This search runs through 11 crystals of space group R3c that contain oxygen one by one. It stops at a density of 4.53 g/cm³, within 0.20 g/cm³. All calculations use MACE-MPA-0 in MACE.

Below, each candidate appears with its known mean atomic mass.

| candidate | mean atomic mass (u) |
|---|---|
| BiFeO3 | 62.6 |
| ScAlO3 | 24.0 |
| ScTiO3 | 28.2 |
| CdSnO3 | 55.8 |
| GaBiO3 | 65.3 |
| CrFeO3 | 31.2 |
| LaYO3 | 55.2 |
| LiBiO3 | 52.8 |
| DyGaO3 | 56.0 |
| MnSnO3 | 44.3 |
| TiGaO3 | 33.1 |

Among crystals of space group R3c that contain oxygen, a higher mean atomic mass mostly goes with a higher density. Earlier results show this. The choice of candidate follows it.

The opening candidate, MnSnO3, yields 5.93 g/cm³.

Too high. CrFeO3, with a lower mean atomic mass of 31.2 u, comes next. It yields 4.95 g/cm³.

A straight line through the last two results puts the target at a mean atomic mass of about 25.6 u. Of the remaining candidates, ScAlO3 comes nearest, at 24.0 u. It gives 3.98 g/cm³.

Fitting a straight line to the last two points gives a mean atomic mass of about 28.1 u. ScTiO3, at 28.2 u, is the nearest match left. It yields 4.16 g/cm³.

The search is complete, with four runs made in total. It did not find the wanted crystal. Its mean atomic mass should be between 28.2 u and 31.2 u, judging by the results and the search rule. The untried candidates all lie outside that range. ScTiO3's result of 4.16 g/cm³ was the closest.